At which strain along [0001] under uniaxial stress does the volume per atom of Mo2TeSeS2 (P3m1) come to 19.23 Å³, within 0.03 Å³? Calculations with PBE+D3(BJ) in VASP 6.6.1 are used to answer this. Calculations are available only at the following settings: -2, -1, 0, +1 and +2 %.

The first setting tried is 0 %, and the value there is 19.39 Å³.

The next run uses −2 % and gives 19.06 Å³. This choice follows from the value so far being too high, since stretching a crystal usually gives it more volume.

A linear estimate based on the last two runs gives about −1.0 %. Taking the nearest available setting, −1 %, the result is 19.22 Å³.

That is close enough to 19.23 Å³, and no further runs are made. In total three runs were needed.